In this exercise we search among 12 crystals that contain barium for one whose band gap is 3.92 eV within 0.10 eV. Each candidate is calculated in turn with HSE06@PBE in GPAW 26.7.0. The crystal structures used here had been relaxed beforehand with another method, rev-vdW-DF2.

For each candidate we already know the mean atomic mass, as shown in the following table.

```
candidate    structure  mean atomic mass (u)
BaSnF4          P4/nmm                  55.3
BaGeCl4         P4/nmm                  58.6
BaPb2C2O6F2       R-3m                  54.6
BaSn3O4             Cm                  69.7
BaIBr             P3m1                 114.7
Ba3SnI8           P3m1                 128.8
BaSnO2            Pma2                  72.0
BaPbO2            Pma2                  94.1
BaGeF4          P4/nmm                  47.7
BaO          rock salt                  76.7
BaGeBr4         P4/nmm                  88.3
BaSnO2          P4/nmm                  72.0
```

For crystals that contain barium, earlier results indicate that mean atomic mass and band gap mostly run against each other. A higher mean atomic mass tends to mean a smaller value of band gap, and we let this steer the search.

First we calculate BaPbO2 and obtain a band gap of 2.55 eV. We are below the target and therefore move to a lower mean atomic mass. For BaSn3O4, at 69.7 u, we find 1.42 eV. This time the rule of thumb fails: BaSn3O4 lies further from the target than before, so the mean atomic mass cannot be all that counts. The search continues. Since the result is too low, we choose BaGeF4, whose mean atomic mass of 47.7 u is lower. The calculation gives 5.16 eV. The straight line through the two latest results meets the target at a mean atomic mass of about 55.0 u. Among the remaining crystals BaSnF4, with 55.3 u, is closest, and its result is 4.41 eV. Joining the last two results by a straight line, we expect the target near a mean atomic mass of 60.3 u. The closest remaining candidate is BaGeCl4, at 58.6 u, which yields 3.96 eV. This is the crystal we were looking for, and it took five runs to find it.